**Finding the strain along [100] under uniaxial stress that gives CoNiSn2 (Pmm2) the wanted Fermi velocity**

For CoNiSn2 (Pmm2), we search for the strain along [100] under uniaxial stress that gives a Fermi velocity of 2.836 ×10⁵ m/s, within 0.020 ×10⁵ m/s. Each run uses PBE in VASP 6.6.1. We can run the calculations only at -1.2, 0, +1.2 and +2.4 %.

Starting at 0 %, we obtain 2.983 ×10⁵ m/s. This is too high, and one run does not show which way to go, so we try −1.2 % next. It gives 3.188 ×10⁵ m/s. A straight line through the last two runs reaches the target at about +0.9 %. The nearest available setting is +1.2 %, which gives 2.831 ×10⁵ m/s. We reach the target with +1.2 %, which gives 2.831 ×10⁵ m/s.